### A screen of films with (110) faces for a given electron affinity

We look for an electron affinity of 3.8 eV, within 0.1 eV, among 8 films with (110) faces. Each candidate is calculated separately. The method is PBE, the program GPAW 26.7.0.

The band gap of every candidate is known from earlier calculations. Here they are.

```
candidate       crystal structure                     film  band gap (eV)
Cs2GeF6(110)                Fm-3m                    6.5 Å           5.96
GaCuSe2(110)                I-42d                   10.0 Å           0.91
CaV2O6(110)                  C2/m                   10.4 Å           2.51
CsI(110)                        –  10 Å, Cs at the surface           3.27
AlCuS2(110)                 I-42d                    7.5 Å           1.79
NaGe2N3(110)               Cmc2_1                   10.1 Å           1.90
InBi(110)                       –  10 Å, Bi at the surface           0.20
Li3PSe2S2(110)               Fmm2                   14.4 Å           2.14
```

The band gap helps us here. In earlier results for films with (110) faces, crystals with a larger band gap mostly had a smaller electron affinity.

1. We start with NaGe2N3(110). The result is 2.8 eV.
2. This lies below the target. So we move to a smaller band gap. InBi(110) has 0.20 eV and gives 4.0 eV.
3. Linear estimate puts the band gap at about 0.48 eV, so GaCuSe2(110) (0.91 eV) is next. It gives 4.3 eV.
4. This goes against our guide. The result for GaCuSe2(110) is further from the target. Clearly the band gap does not decide everything. The search goes on. Since the value exceeds the target, a candidate with a larger band gap is chosen, namely AlCuS2(110) (1.79 eV). The calculation yields 3.7 eV.

With this crystal the search is complete.